Selection among crystals that contain tantalum by density of states near the Fermi level

The task is to find which of 11 crystals that contain tantalum has a density of states near the Fermi level of 0.34 states/eV per atom, within 0.04 states/eV per atom. The density of states near the Fermi level is calculated for one candidate at a time with LDA in the unnamed plane-wave code.

Earlier calculations give the following values of mean nearest-neighbour distance for the candidates.

<table>
<tr><th>candidate</th><th>structure</th><th>mean nearest-neighbour distance (Å)</th></tr>
<tr><td>TaVSi2As2</td><td>P4mm</td><td>2.527</td></tr>
<tr><td>Ta8Cr</td><td>I4/mmm</td><td>2.735</td></tr>
<tr><td>TaC</td><td>NiAs type</td><td>2.249</td></tr>
<tr><td>Ta3Nb2N5</td><td>Amm2</td><td>2.195</td></tr>
<tr><td>Ta3V2N5</td><td>Amm2</td><td>2.124</td></tr>
<tr><td>BaTaNb2O6</td><td>Amm2</td><td>2.053</td></tr>
<tr><td>TaVS5</td><td>Pmm2</td><td>2.217</td></tr>
<tr><td>TaMoSe2S2</td><td>P3m1</td><td>2.453</td></tr>
<tr><td>Ti2TaCu3</td><td>P3m1</td><td>2.614</td></tr>
<tr><td>YTaC2</td><td>R-3m</td><td>2.278</td></tr>
<tr><td>TiTaRu2</td><td>P2/m</td><td>2.602</td></tr>
</table>

Among crystals that contain tantalum, a larger mean nearest-neighbour distance has in earlier results mostly gone with a higher density of states near the Fermi level, and the choice is made accordingly.

Starting with Ta8Cr, the calculated density of states near the Fermi level is 1.21 states/eV per atom. The result is too high. The next candidate therefore has a smaller mean nearest-neighbour distance: TaVS5, at 2.217 Å, which gives 0.31 states/eV per atom. The result agrees with the target of 0.34 states/eV per atom within the tolerance, and this crystal is therefore the one that was sought.